We want the share of Au replaced by Ag at which CsAuO (I4/mmm) has a band gap of 1.500 eV, with a tolerance of 0.010 eV. Each run is a PBE calculation in VASP 6.6.1. Before these calculations, the structures had been relaxed with PBEsol, which is a different method. Runs can be done at 0, 25, 50, 75 and 100 %, and at no other setting.

At 50 %, the first run gives 1.395 eV. The value is below the target. With only one run we cannot tell which way to move, so we try 25 %. The result is 1.337 eV.

The linear estimate from the last two runs is about 95 %. At 100 %, the nearest available setting, the result is 1.503 eV. No further runs are needed, because this value is within the tolerance. In total, the search took three runs.